Target: a density of 6.147 g/cm³ within 0.010 g/cm³ for GeO2 (Pbcn). Variable: biaxial strain in the (001) plane. Calculations: PBEsol, the unnamed code. Restriction: the setting is limited to -1.5, -0.75, 0, +0.75 and +1.5 %.

Run 1 (0 %): 6.274 g/cm³. Result so far: too high. Known relation: stretching a crystal usually lowers its density. Next setting accordingly: +0.75 %. Value: 6.213 g/cm³. Estimate (straight line, last two runs): +1.56 %. Available setting closest to it: +1.5 %, with 6.153 g/cm³. The target is 6.147 g/cm³, and this result is within the tolerance. Total: three runs.